**Search over share of Cu replaced by Ag for a wanted mean nearest-neighbour distance of AlCu5 (P2/m)**

Calculations with EAM in LAMMPS 22 Jul 2025 were used to find the share of Cu replaced by Ag at which AlCu5 (P2/m) has a mean nearest-neighbour distance of 2.7153 Å, within 0.0400 Å. No runs can be made at settings other than 0, 20, 80 and 100 %.

At 0 %, the first run gave 2.5662 Å. Since the first run already used an extreme setting and its value came out too low, the search could only continue in one direction. The next run was made at 20 %, which gave 2.6015 Å. From a straight line through the last two runs, the target is expected at about 84 %. The closest available setting is 80 %, and it gave 2.7904 Å. The search ended without a suitable setting. The results for 20 % and 80 %, which are neighbours among the available settings, enclose the target of 2.7153 Å, yet both lie outside the tolerance. 80 % comes closest, at 2.7904 Å, and linear interpolation between the two gives about 56 % for the target.